**Search over thickness of a film with (10-10) faces for a wanted density of states near the Fermi level in Hf2InC (P6_3/mmc)**

Which thickness of a film with (10-10) faces brings the density of states near the Fermi level of Hf2InC (P6_3/mmc) to 0.49 states/eV per atom within 0.02 states/eV per atom? PBE runs in the unnamed plane-wave code decide it. Settings other than 5.8, 8.6, 11.5 and 14.4 Å cannot be run.

Start at 11.5 Å, giving 0.54 states/eV per atom.
The value is above target. One run does not show which way to go, so 8.6 Å is tried next, giving 0.56 states/eV per atom.
Away from the target. Switching to the other side, 14.4 Å gives 0.49 states/eV per atom.
That meets the target of 0.49 states/eV per atom within tolerance after three runs. Search complete.